Matching a target surface energy within films with (100) faces that contain palladium

The task is to find, among 11 films with (100) faces that contain palladium, one with a surface energy of 2.4 J/m² ± 0.1 J/m². The candidates are calculated one after another with PBEsol in VASP. The table below gives the mean nearest-neighbour distance of every candidate, taken from earlier calculations.

```
candidate        crystal structure    film  mean nearest-neighbour distance (Å)
PdPtSi(100)                   C2/m   9.8 Å                                2.399
NiPdGe(100)                 P4/nmm   5.4 Å                                2.378
FeNi2Pd(100)                I4/mmm   5.4 Å                                2.495
Y2Pd2Pb(100)                P4/mbm  11.6 Å                                2.829
Ni3Pd2(100)                   C2/m   3.7 Å                                2.465
FeNi2Pd2Pt(100)                 C2   6.5 Å                                2.536
PdPtSi2(100)                Pmn2_1   5.3 Å                                2.383
VPd3(100)                   I4/mmm   3.8 Å                                2.510
Pd2TeSe3(100)                 P2_1   6.3 Å                                2.522
NiPdSn2(100)                Pmn2_1   5.8 Å                                2.557
Co3Pd(100)                    Imm2   3.9 Å                                2.347
```

For films with (100) faces that contain palladium, earlier results suggest that a larger mean nearest-neighbour distance usually comes with a lower surface energy, so the choice follows that trend.

The search begins with PdPtSi2(100), and the result is 1.6 J/m². Since the value falls short of the target, we turn to a crystal with a smaller mean nearest-neighbour distance, Co3Pd(100) (2.347 Å). Its result is 2.5 J/m². Since this value is within the tolerance of the target, the crystal is the one sought, found after two runs.